**Finding the biaxial strain in the (001) plane at which ZrBrN (Pmmn) reaches a target volume per atom**

We determine at what biaxial strain in the (001) plane the volume per atom of ZrBrN (Pmmn) comes to 21.08 Å³ within a tolerance of 0.04 Å³. The calculations are carried out with PBE+D3(BJ) in VASP. Runs are available at -1.6, -0.8, 0, +0.8 and +1.6 % and at no other setting.

At 0 %, the starting point of the search, the result is 21.38 Å³.

As the current result is too high and stretching a crystal usually gives it more volume, the search continues on the side this indicates, with −1.6 %. That run gives 21.00 Å³.

Since the results at −1.6 % and 0 % bracket the target, we continue at −0.8 %, which lies between them, and obtain 21.19 Å³.

No available setting meets the tolerance. The target of 21.08 Å³ lies between the results for the neighbouring settings −1.6 % and −0.8 %, but neither comes close enough. The closer of the two is −1.6 %, with 21.00 Å³, and a straight line between the two results reaches the target at about −1.26 %.